For Ge (diamond), the share of Ge replaced by Si is varied until the volume per atom equals 21.31 Å³ within 0.10 Å³. Each run is a Tersoff calculation in LAMMPS. Calculations can be carried out for 0, 37.5, 50, 87.5 and 100 % only, and at no other setting.

The search starts at 100 %, which gives 20.04 Å³. The first run used an end setting of the range and the result was too low. Only settings on one side remain. The next run uses 87.5 %, which gives 20.34 Å³.

A straight line through the last two runs reaches the target at about 47 %. The nearest available setting is 50 %, which gives 21.27 Å³. This is within tolerance of the target, and the search ends.